The question here is which of 16 crystals that contain oxygen has a band gap of 3.03 eV, within 0.20 eV. The band gap is calculated for one candidate at a time with PBE in VASP. Structural relaxation was carried out earlier with PBEsol, and the relaxed structures served as input for these calculations.

The table below gives the mean atomic mass of each candidate, which is available before the search begins.

| candidate | structure | mean atomic mass (u) |
|---|---|---|
| LiMg6GaO8 | P4/mmm | 21.91 |
| KLiTa2O6 | Pmm2 | 50.39 |
| LaTaSn2O6 | Pmm2 | 65.33 |
| Hf2SiSnO8 | I-4m2 | 52.65 |
| SiCO4 | P2 | 17.35 |
| CoPtO2 | R-3m | 71.50 |
| TiSnPb2O6 | P2_1/c | 67.70 |
| MgZnHgO3 | P3m1 | 56.38 |
| SrCdRuO4 | I4mm | 52.16 |
| SiGeO4 | I4_1md | 27.45 |
| SrTaNO2 | I4/mcm | 62.91 |
| MgZnO2 | P4/mmm | 30.42 |
| AlGaO3 | R32 | 28.94 |
| AlCuO2 | P4mm | 30.63 |
| InCu7O4 | P2/m | 51.97 |
| ZrNb3O8 | Pmm2 | 41.49 |

Since, among crystals that contain oxygen, the band gap has mostly been smaller where the mean atomic mass is higher, the workflow takes this into account when choosing the next candidate.

Starting the search, InCu7O4 is calculated first and gives 0.00 eV.

With the last result too low, SiGeO4 is chosen next for its lower mean atomic mass of 27.45 u. Its calculation gives 3.07 eV.

Since the result lies within the tolerance around the target of 3.03 eV, this crystal is the one sought, and the search is complete.